Searching among crystals that contain bromine for a given effective hole mass

The question is which of 8 crystals that contain bromine has an effective hole mass of 0.49 mₑ to within 0.06 mₑ. The effective hole mass is obtained candidate by candidate from PBE calculations in FLEUR MaX-R8.1. All structures had been relaxed with PBEsol before the properties were calculated with a different method.

For reference, the table lists the band gap of each candidate, taken from earlier calculations.

```
candidate,band gap (eV)
Tl2BrF (P4/mmm),1.3
In3Br2Cl (P-6m2),1.0
TlBr (CsCl type),1.7
LiAg3Br4 (Pm-3m),0.8
Sr2H2BrCl (P4mm),3.8
Cs2TeBr3Cl3 (R3m),2.3
CaBrCl (P2/m),4.8
Cs3I2Br (I4/mmm),4.0
```

Earlier results for crystals that contain bromine show that those with a larger band gap mostly have a larger effective hole mass, and we use this to guide the choice of the next candidate.

The search starts with CaBrCl, for which the result is 2.12 mₑ.

Since the result is above the target, we turn to a crystal with a smaller band gap, namely Tl2BrF (1.3 eV). It gives 0.31 mₑ.

The linear estimate from the last two results is a band gap of roughly 1.6 eV. Among those left, TlBr, at 1.7 eV, is nearest, and its calculation gives 0.32 mₑ.

That is too low, so the next candidate should have a larger band gap: Cs2TeBr3Cl3, with 2.3 eV, which gives 1.74 mₑ.

After four runs, the search stops without finding the crystal it was meant to find. The rule behind the search and the values obtained so far place the wanted band gap between 1.7 eV and 2.3 eV, but no remaining candidate has a band gap in that range. Of the crystals computed, TlBr came closest, with 0.32 mₑ.